The aim is to locate the share of Pt replaced by Pd for which the formation energy of CoNiPt2 (Cmmm) comes to -0.014 eV/atom within 0.007 eV/atom, using PBEsol in SIESTA 5.4.2. The calculations can only be done at 0, 25, 50, 75 and 100 %, not at values in between.

At 100 %, the first result is 0.067 eV/atom.

The first run used the setting at the very end of the range, and its result was too high, so the search continued with the settings on the only side left, beginning with 50 %. It gave -0.016 eV/atom.

That falls within the tolerance, so no further runs are needed.